We look for a gap between filled and empty levels of 0.27 eV, to within 0.02 eV, among 9 nitrogen-doped crystals, calculating the candidates one by one with PBEsol in the unnamed plane-wave code. For each candidate, the change in volume per atom is available from previous calculations and is listed below.

```
candidate   crystal structure                                                              defect  change in volume (%)
TiSiC2                   P3m1                                           N-doped, cell of 48 atoms                −0.453
MgZnGe2O6                  R3                                           N-doped, cell of 40 atoms                 0.462
BaTiO3                   Pmm2  N-doped, +0.8% biaxial strain in the (100) plane, cell of 40 atoms                 0.383
Mg4ZnO5                  Immm                                           N-doped, cell of 50 atoms                 0.304
Os3Sn15O14                 Cm                                           N-doped, cell of 32 atoms                 0.064
Ca2GeO4                P2_1/c                                           N-doped, cell of 28 atoms                 0.822
InAgSe2O8                C2/m                                           N-doped, cell of 48 atoms                −0.674
GeC                      P3m1                                           N-doped, cell of 40 atoms                 0.002
K6Si2O7                P2_1/c                                           N-doped, cell of 30 atoms                 0.964
```

To choose the next candidate, we rely on a trend seen in earlier results for nitrogen-doped crystals: a larger change in volume per atom mostly comes with a larger gap between filled and empty levels.

Starting with N-doped Os3Sn15O14, we get 0.00 eV. Too low, so we move to a larger change in volume per atom and try N-doped MgZnGe2O6 (0.462 %). Its result is 0.87 eV. Drawing a straight line through the last two points, we expect the target at a change in volume per atom of roughly 0.188 %. N-doped Mg4ZnO5, with 0.304 %, is nearest among those left. Its result is 0.06 eV. Going by a linear estimate through the last two results, the target lies at a change in volume per atom near 0.345 %. Among the remaining crystals, N-doped BaTiO3 is closest with 0.383 %, and it gives 0.28 eV. Its value matches the target of 0.27 eV within the tolerance, so this is the crystal the search was meant to find.